Screening crystals of three elements for a target band gap

Which of 10 crystals of three elements has a band gap of 0.99 eV, within 0.06 eV? To find out, the band gap is calculated with PBEsol in Quantum ESPRESSO, one candidate at a time.

Previous calculations supply the starting point here, namely the formation energy of each candidate:

| candidate | structure | formation energy (eV/atom) |
|---|---|---|
| LiAgTe | P4/nmm | -0.445 |
| Zr3Si2O10 | C2/m | -3.041 |
| SrRuO3 | Cmcm | -1.865 |
| Ga4SbP3 | P-43m | -0.278 |
| FeSeS | P2_12_12 | -0.554 |
| NbRhSi | half-Heusler | -0.675 |
| Co2RhRu | R-3m | 0.153 |
| FeNiIr2 | P-6m2 | -0.015 |
| WSO6 | P4mm | -1.387 |
| Ta2Nb3Mo | P-3m1 | -0.039 |

Past results for crystals of three elements suggest that a higher formation energy mostly comes with a smaller band gap. The search leans on that tendency when picking candidates.

First in line is Ta2Nb3Mo, with a calculated band gap of 0.00 eV. That is too low, so the next candidate should have a lower formation energy: WSO6, with -1.387 eV/atom. It gives 1.45 eV. Following a straight line through the last two points leads to a formation energy of about -0.959 eV/atom. The best match left is NbRhSi, with -0.675 eV/atom, and the calculation returns 0.43 eV. The search closes here with nothing found. The results so far, read together with the rule that guided each choice, place the wanted formation energy between -1.387 eV/atom and -0.675 eV/atom. No candidate left to try lies in that range, and the closest any result came was WSO6's 1.45 eV.